# Finding a crystal with a given effective hole mass among crystals of four elements

For 12 crystals of four elements, the aim was to find one with an effective hole mass of 0.26 mₑ, within 0.06 mₑ. The effective hole mass was obtained one candidate at a time, with PBE in FLEUR MaX-R8.1. The crystal structures had been relaxed with PBEsol before these calculations were made. Earlier calculations have already provided the band gap of every candidate. These values are listed here:

```
candidate    structure  band gap (eV)
Sr2TiSnO6        Fm-3m          3.214
Cs2LiGaCl6        R-3m          3.160
LaLuAl2O6          R32          4.940
CaSc2Te2Se2       P2/m          0.403
Li2TaNbO6       P4/mmm          1.659
CoAgAsCl           R3m          0.512
MgZnH2F2          Cmmm          1.080
YAlAsP             R3m          1.428
AlGaSbP           Pmm2          0.299
LaMg2Te3F        P-6m2          1.441
YSc2AlN4            Pm          1.619
MgCdHgTe3         P3m1          0.383
```

In the search, use was made of earlier results for crystals of four elements, which show that a larger effective hole mass is mostly found together with a larger band gap.

For MgZnH2F2, the first candidate, the effective hole mass came out as 0.76 mₑ. Too high a result was obtained, and the next candidate, CoAgAsCl, was picked for its smaller band gap of 0.512 eV. Its result is 4.28 mₑ. For CoAgAsCl, the result went the wrong way, which shows that the band gap does not decide everything. The search was continued from there. To bring the result down, AlGaSbP was taken next, as its band gap of 0.299 eV is smaller. It gave 0.16 mₑ. Too low, so the search moved to a larger band gap, choosing CaSc2Te2Se2 at 0.403 eV. It gave 0.24 mₑ. This lies within the tolerance, and the search was stopped after four runs, with this crystal as the result.